## Search among crystals of space group Pmn2_1 that contain tellurium for a target formation energy

Among 13 crystals of space group Pmn2_1 that contain tellurium, one with a formation energy of -0.24 eV/atom is sought. The tolerance is 0.04 eV/atom. Candidates are calculated one after another with rev-vdW-DF2 in VASP. Earlier calculations give the volume per atom for every candidate. They are listed below.

\begin{tabular}{lr}
\hline
candidate & volume per atom (Å³) \\
\hline
CrTeO6 & 11.39 \\
CdSnTeSe & 29.90 \\
TaCrTe4 & 26.63 \\
Ge2TeSe & 26.11 \\
Pb2TeSe & 32.16 \\
WSnTe4 & 29.50 \\
SnPbTe2 & 33.57 \\
Sn2TeSe & 29.77 \\
TiMoTe4 & 25.50 \\
NbReTe2S2 & 22.15 \\
Zr2TeS3 & 24.57 \\
W2TeS3 & 20.09 \\
Mo2TeS3 & 19.92 \\
\hline
\end{tabular}

For crystals of space group Pmn2_1 that contain tellurium, earlier results link volume per atom and formation energy. A higher value of one mostly comes with a higher value of the other. The choice of candidates follows this.

The first candidate is NbReTe2S2. Its formation energy comes out as -0.53 eV/atom. Too low a value calls for a larger volume per atom. The next candidate is TaCrTe4, at 26.63 Å³. The result is -0.22 eV/atom. This value is close enough to the target. No further crystal is checked.